I ask at which biaxial strain in the (0001) plane the mean nearest-neighbour distance of Nb6Zn7 (R-3m) reaches 2.501 Å, within 0.003 Å, and answer it with LDA calculations in VASP. Calculations can be done at -4.5, -3, -1.5 and 0 % and at no other settings.

At 0 % the result is 2.556 Å. Because stretching a crystal usually moves its atoms apart, a value that is too high tells me which side to search. I choose −1.5 % and obtain 2.549 Å. I keep going the same way, to −3 %, since the last step did not go far enough. It yields 2.527 Å. On a straight line through the last two runs the target lies at about −4.8 %, so I go to −4.5 %, the nearest setting on offer. It gives 2.501 Å. The result falls inside the tolerance, and I stop the search at this point.